Finding the biaxial strain in the (0001) plane that gives MoTeS (P3m1) a chosen strain normal to the plane

We want the biaxial strain in the (0001) plane at which MoTeS (P3m1) has a strain normal to the plane of -0.898 %, within 0.100 %. To find it, runs are made with rVV10 in the unnamed code. Only the settings -2, -1, +1 and +2 % are available for calculation.

At -2 %, the starting point, the result is 1.137 %. So far the result is too high. Given that a crystal that is stretched in a plane usually gets thinner across it, the setting on the side indicated is +1 %, and it yields -0.494 %.

From the last two runs, a linear estimate places the target near +1.7 %. The run at +2 %, the nearest available, yields -0.954 %. The value lies inside the tolerance, so the search finishes with three runs.

Below, the runs just described are listed in the order in which they took place.

```json
[
  {"strain (%)": -2, "normal strain (%)": 1.137},
  {"strain (%)": 1, "normal strain (%)": -0.494},
  {"strain (%)": 2, "normal strain (%)": -0.954}
]
```